# Search over share of Ge replaced by Si for a chosen longitudinal speed of sound of Ge (diamond)

The target was a longitudinal speed of sound of 5.302 km/s for Ge (diamond), within 0.100 km/s, reached by varying the share of Ge replaced by Si. The calculations used PBEsol in Quantum ESPRESSO 7.5. Runs were possible only at 0, 12.5, 50, 87.5 and 100 %.

The first run, at 0 %, gave 4.989 km/s. Since the opening run sat at the edge of the available settings and came out too low, only one direction was left to search. 12.5 % followed and returned 5.287 km/s. That met the target of 5.302 km/s within the tolerance, which closed the search.